The question here is at which biaxial strain in the (11-20) plane the density of CdHgAsI (R3m) reaches 6.047 g/cm³, within 0.007 g/cm³. I answered it with MACE-MPA-0 calculations in MACE 0.3.16. I could run the calculations only at the following settings: 0, +0.75, +1.5 and +2.25 %.

I began at +2.25 %, which gave 5.954 g/cm³. The last result was too low, and because stretching a crystal usually lowers its density, the following run used +1.5 %. It returned 6.002 g/cm³. From a straight line through the previous two runs, I estimated about +0.80 %. The nearest setting available was +0.75 %, where the value came out as 6.051 g/cm³. This is within the tolerance, so the search ended there after three runs.